Of 10 crystals of space group P-1, one with a density of 4.04 g/cm³, within 0.10 g/cm³, is sought. Each candidate is calculated in turn with MACE-MPA-0 in MACE.

The mean atomic mass of each candidate is already known:

| candidate | mean atomic mass (u) |
|---|---|
| Ba3Ge2B6O16 | 33 |
| Rb4SiO4 | 48 |
| Cd2B2O5 | 36 |
| CsKTl2O2 | 102 |
| CuPbF6 | 48 |
| Sr5Sb3O12 | 50 |
| Mg6ZnCdS8 | 36 |
| TaAlO4 | 45 |
| Li4TeO5 | 24 |
| MgGe2O5 | 31 |

In earlier results for crystals of space group P-1, the density is mostly higher where the mean atomic mass is higher. This is used to select among the candidates.

First, TaAlO4. Result: 6.22 g/cm³. Above the target, so the choice moves to a lower mean atomic mass. Li4TeO5 (24 u) gives 4.06 g/cm³. This crystal is the one sought, and the search ends.